Problem: find the biaxial strain in the (010) plane for which the volume per atom of SnS (Pnma) equals 24.64 Å³ within a tolerance of 0.06 Å³. Calculations use r2SCAN in VASP. Consider only -3.6, -2.4, -1.2 and 0 %, since runs at any other setting are not possible here.

At 0 %, the calculation yields 25.51 Å³. With the value too high, the next setting is chosen on the side indicated by the fact that stretching a crystal usually gives it more volume. This is −2.4 %, and the result is 24.65 Å³. The value is accepted. In total, two runs were made.